Selecting among crystals of space group I4/mmm that contain platinum by Young's modulus

To find which of 8 crystals of space group I4/mmm that contain platinum reaches a Young's modulus of 206.7 GPa within 10.0 GPa, the candidates are calculated one after another with MACE at the MACE-MPA-0 level. As a starting point, the volume per atom of every candidate is available from earlier calculations, and these values are given in the following table.

```
candidate   volume per atom (Å³)
MnCo2Ni4Pt                  11.9
Pt3Re                       15.2
TaPt2                       16.5
MnCo4Ni2Pt                  11.9
Fe12PdPt3                   13.1
Rb2PtH4                     21.0
PtBi2                       25.8
ZrPt8                       16.1
```

Earlier results for crystals of space group I4/mmm that contain platinum show that those with a larger volume per atom mostly have a lower Young's modulus, and this trend guided the choice of candidates.

Pt3Re is taken as the first candidate and yields 349.6 GPa. The value lies above the target, which points to a candidate whose volume per atom is larger. For Rb2PtH4, with 21.0 Å³, the result is 20.6 GPa. A straight line through the last two points indicates a volume per atom of about 17.7 Å³, and TaPt2, whose volume per atom of 16.5 Å³ is the nearest among the rest, returns 199.2 GPa. The crystal thus satisfies the requirement, and the search concluded after three runs.